We search for the strain along [110] under uniaxial stress that brings the transverse strain of Ca3SbN (Pm-3m) to -0.342 %, within 0.030 %, using PW91 calculations in Quantum ESPRESSO. The available settings are limited to -2, -1, +1 and +2 %.

At -1 %, the first run yields 0.171 %. Because a crystal that is stretched in one direction usually shrinks across it, a value that is too high points to the next setting, +1 %. It gives -0.164 %. By linear estimate from the last two runs, the target lies at about +2.1 %. The run at +2 %, the nearest setting available, gives -0.325 %. This lies within the tolerance, and the search is complete.